The aim of this series is to determine at which strain along [111] under uniaxial stress the mean nearest-neighbour distance of Li3Sb (Fm-3m) reaches 2.7930 Å, within 0.0020 Å. Calculations with revTPSS in VASP are used to answer this. Runs are possible at -1, -0.5, 0, +0.5 and +1 % and at no other settings.

The initial run was made at 0 % and produced 2.8085 Å.

It is established that stretching a crystal usually moves its atoms apart. Given that the value so far is too high, the next setting to examine is −1 %, and its result is 2.7796 Å.

On a straight-line estimate through the last two results, the target lies at about −0.54 %. The next run was therefore made at −0.5 %, the nearest possible setting, and gave 2.7939 Å.

The tolerance is met, and the search is accordingly closed.